# Matching a target minimum direct gap among crystals that contain arsenic

Which of 9 crystals that contain arsenic had a minimum direct gap of 0.67 eV, to within 0.06 eV, was determined by calculating one candidate at a time with G0W0@LDA in ABINIT 10.8.3. The crystal structures had been relaxed beforehand with LDA.

The table below gave the known mean atomic mass of each candidate.

| candidate | structure | mean atomic mass (u) |
|---|---|---|
| In3AsP2 | P3m1 | 80.2 |
| Al2AsP | P3m1 | 40.0 |
| AlAs | zinc blende | 51.0 |
| GaAs | zinc blende | 72.3 |
| Al2InAs3 | P3m1 | 65.6 |
| Ga2AsP | P3m1 | 61.3 |
| AlAs | wurtzite | 51.0 |
| Ga2AsP | P-4m2 | 61.3 |
| Al3AsP2 | P3m1 | 36.3 |

The choice of candidates followed earlier results for crystals that contain arsenic, in which a higher mean atomic mass mostly came with a smaller minimum direct gap.

Ga2AsP (P-4m2) was calculated first and gave 1.84 eV. The value lay above the target. In3AsP2, with a higher mean atomic mass of 80.2 u, was calculated next and gave 0.69 eV. This crystal met the tolerance, and the search stopped after two runs.